We set out to find which of 11 crystals that contain silicon has a transverse speed of sound of 6.80 km/s, within 0.20 km/s, calculating the transverse speed of sound with PET-OMat-S+D3(BJ) in UPET for one candidate at a time.

Earlier calculations have already given the mean nearest-neighbour distance for every candidate, and these values are collected in the following table.

```
candidate      structure  mean nearest-neighbour distance (Å)
Hf3Si3N8             P-6                               1.8280
Mg4SiGeSn2N8          P1                               1.9264
Si5CN8               I-4                               1.6436
Mg2SiSnN4             Pc                               1.9009
Hf3Si3As8             C2                               2.4663
Zr3Si3N8            R-3m                               1.9751
Sr2CaGa3Si3H3         R3                               2.0890
Si3N4              I-43d                               1.7450
SiGe5N8             R-3m                               1.9090
SrCa2MgSi2        Pmc2_1                               2.9065
CuSi2P3             Imm2                               2.2245
```

Among crystals that contain silicon, a larger mean nearest-neighbour distance has generally gone together with a lower transverse speed of sound in earlier results, so the search was steered accordingly.

A first calculation, for Mg2SiSnN4, yielded a transverse speed of sound of 3.99 km/s.

As that fell short of the target, Si5CN8 followed, a crystal with a smaller mean nearest-neighbour distance (1.6436 Å), and it gave 7.09 km/s.

The last two results, joined by a straight line, suggest a mean nearest-neighbour distance of about 1.6677 Å. The nearest remaining candidate is Si3N4 (1.7450 Å), for which we found 6.84 km/s.

The search therefore stopped with this crystal as the one being looked for.